## Finding a given elastic constant C12 within crystals of two elements

The aim is to find, among 14 crystals of two elements, one with an elastic constant C12 of 215 GPa, within 4 GPa. Candidates are calculated one by one with LDA in CP2K 2026.2.

For each candidate, the volume per atom from earlier calculations is as follows:

| candidate | volume per atom (Å³) |
|---|---|
| CdAg (CsCl type) | 17.710 |
| MgS (rock salt) | 17.255 |
| Mn3Ge (Cu3Au type) | 11.226 |
| B2Te5 (I4/m) | 25.307 |
| InSe (P-6m2) | 28.217 |
| VI2 (CdI2 type) | 29.856 |
| SiGe (P-6m2) | 20.582 |
| Ca2Si (antifluorite) | 29.229 |
| VSe2 (CdI2 type) | 18.488 |
| Ge7C (R3) | 17.596 |
| SiGe (zinc blende) | 20.586 |
| Cu3N (ReO3 type) | 13.175 |
| CaTe (rock salt) | 30.222 |
| YP (rock salt) | 21.365 |

Earlier results for crystals of two elements show that a larger volume per atom mostly goes with a lower elastic constant C12. This guides the choice.

First calculated is Ge7C: 53 GPa. Since the result lies below the target, Mn3Ge comes next, with a smaller volume per atom of 11.226 Å³. Its value is 214 GPa. This crystal is the one sought, and the search ends.